**Which of the films with (010) faces meets the minimum direct gap requirement**

This memo describes a search among 10 films with (010) faces for a crystal whose minimum direct gap is 3.01 eV, within 0.09 eV. Each candidate is calculated in turn with r2SCAN in VASP 6.6.1.

Earlier calculations give the mean nearest-neighbour distance of each candidate, as listed below.

| candidate | crystal structure | film | mean nearest-neighbour distance (Å) |
|---|---|---|---|
| Ga3As2P(010) | Imm2 | 5.9 Å | 2.39 |
| Al3Sb2As(010) | Imm2 | 19.1 Å | 2.53 |
| ZrTiO4(010) | P2_1/m | 7.7 Å | 1.86 |
| Al5GaSb6(010) | Cm | 19.8 Å | 2.66 |
| ZnCdSe2(010) | Pmc2_1 | 21.6 Å | 2.50 |
| Al2PN(010) | Cm | 15.6 Å | 1.99 |
| Al2GaSb2As(010) | Imm2 | 6.4 Å | 2.54 |
| NbAlO4(010) | P2_12_12 | 4.9 Å | 1.83 |
| Ag4TeSe(010) | Pc | 8.7 Å | 2.64 |
| Al2GaInSb4(010) | Cm | 11.0 Å | 2.68 |

In earlier results for films with (010) faces, the mean nearest-neighbour distance and the minimum direct gap mostly move in opposite directions, so that a larger mean nearest-neighbour distance tends to mean a smaller minimum direct gap. The candidates are picked with this in mind.

First, Ag4TeSe(010) is calculated, giving 0.80 eV. This is too low, so the next candidate has a smaller mean nearest-neighbour distance: Al2PN(010), whose mean nearest-neighbour distance is 1.99 Å. It gives 2.97 eV. With this result, the search for a crystal near 3.01 eV is complete.